Which of the crystals that contain vanadium has the wanted formation energy

We want to find, among 17 crystals that contain vanadium, a crystal whose formation energy is −1.225 eV/atom, allowing 0.060 eV/atom. The formation energy is calculated for one candidate after another with PBEsol in VASP 6.6.1. Earlier calculations give the volume per atom of each candidate, as listed below.

| candidate | volume per atom (Å³) |
|---|---|
| HfV4CN4 (R3m) | 9.12 |
| ScZrVMn (Pmmm) | 16.92 |
| ZrVWC2 (R3m) | 12.00 |
| VNiPt (Pmmm) | 12.67 |
| VNi2Sn (Heusler) | 13.26 |
| Nb2VCN2 (P3m1) | 10.13 |
| TiVN2 (R-3m) | 8.87 |
| TaVCN (Pmn2_1) | 9.92 |
| ScV2N2Cl (P-6m2) | 11.94 |
| VNiSiGe (Pmn2_1) | 12.64 |
| Ti6VSiC4 (P-6m2) | 11.88 |
| V6BiSb3 (R3m) | 17.50 |
| V2SnPbH2 (Pmm2) | 12.92 |
| V4AlC3 (P6_3/mmc) | 10.22 |
| VMn3 (Cu3Au type) | 11.01 |
| VBe2 (P6_3/mmc) | 9.49 |
| VCo4Ru5 (P4/mmm) | 12.25 |

Among crystals that contain vanadium, a larger volume per atom has mostly gone with a higher formation energy in earlier results. We use this to decide which candidate to try.

The first candidate is VNi2Sn, and its formation energy comes out as −0.161 eV/atom. Too high. The next candidate, TiVN2, has a smaller volume per atom of 8.87 Å³ and gives −1.583 eV/atom. A straight line through the last two results puts the target at a volume per atom of about 9.98 Å³. Of the remaining candidates, TaVCN comes nearest (9.92 Å³), and it gives −0.778 eV/atom. Treating the last two results as lying on a straight line, we expect the target near a volume per atom of 9.34 Å³. We take VBe2, whose volume per atom of 9.49 Å³ is closest, and get −0.213 eV/atom. The result for VBe2 moved away from the target, against the rule of thumb, so the volume per atom is not all that counts. We continue with the search. Since the value is too high, we pick a candidate with a smaller volume per atom. That is HfV4CN4, at 9.12 Å³, which yields −1.175 eV/atom. With this crystal the target of −1.225 eV/atom is met, and the search ends after five runs.